**Strain along [001] under uniaxial stress as a handle on the Drude plasma energy of HfN (rock salt)**

At which strain along [001] under uniaxial stress does the Drude plasma energy of HfN (rock salt) come to 9.281 eV, within 0.006 eV? Calculations with PBEsol in the unnamed plane-wave code answer this. Keep in mind that calculations are possible at 0, +1, +2 and +3 % only.

At 0 %, the first run gives 9.298 eV.

Since the starting setting was an extreme one and its result came out too high, the search can only move in one direction. Trying +1 % gives 9.284 eV.

That is close enough to 9.281 eV to lie within the tolerance, so the search stops after two runs.